# Hf2Ag (I4/mmm): finding the share of Hf replaced by Sc for a given lattice parameter c

For Hf2Ag (I4/mmm), which share of Hf replaced by Sc gives a lattice parameter c of 11.9308 Å, within 0.0050 Å? Each run is an r2SCAN calculation in VASP 6.6.1. The calculations can be done at 0, 5.56, 10 and 25 % and at no other setting.

First run: 0 %, giving 11.9206 Å.

A value that is too low at an end setting leaves one direction open. The search takes that direction. 5.56 % gives 11.9459 Å. The target of 11.9308 Å sits between two neighbouring settings, 0 % and 5.56 %. Neither result is within the tolerance. The best available choice is 0 %, which gives 11.9206 Å. A linear estimate places the target at about 2.2 %.